For Nb3AlC2 (P6_3/mmc), which strain along [0001] under uniaxial stress gives a volume per atom of 13.13 Å³ within 0.01 Å³? Calculations with PBEsol in VASP 6.6.1 decide. Restriction: the setting is limited to -1.5, -1, -0.5 and 0 %.

Starting at 0 %: 13.19 Å³.

The value is too high. Given that stretching a crystal usually gives it more volume, the appropriate next setting is -1 %. The run with -1 % gives 13.13 Å³. This is close enough to the target, and the search ends here after two runs.